Target: a band gap of 0.916 eV, within 0.200 eV, for one of 14 crystals of three elements. Calculations are done one at a time with PBE+D4 in CP2K. Relaxation of the structures was done separately, with r2SCAN, before the runs listed here.

The mean atomic mass, already known, is listed for each candidate:

```
candidate  structure  mean atomic mass (u)
MgCd3O4        Pm-3m                    53
Na2TeO3         Pma2                    37
CuPN2          I-42d                    31
ZnCS3           R-3c                    35
NaCuSe        P4/nmm                    55
ZnCO3           R-3c                    25
Ga2BP3          Imm2                    41
LaLuO3        P2_1/m                    72
Mg2SiO4         Pnma                    20
Mg2SiO4       spinel                    20
Zn3CdO4        I-42m                    47
Mg3CdO4        Pm-3m                    31
MgCdO2        P4/mmm                    42
AlGa2Sb3       I-4m2                    89
```

Earlier results for crystals of three elements show that those with a higher mean atomic mass mostly have a smaller band gap. This guides the choice.

First candidate: ZnCO3, with a band gap of 3.711 eV. The result is above target. Next comes NaCuSe, whose mean atomic mass is higher at 55 u, and it gives 0.000 eV. Linear estimate: target at a mean atomic mass near 48 u. Of the remaining candidates, Zn3CdO4 at 47 u comes closest. Result: 0.278 eV. The result lies below the target. The next candidate therefore has a lower mean atomic mass: Ga2BP3, at 41 u, which gives 0.820 eV. That matches. Search done after four runs.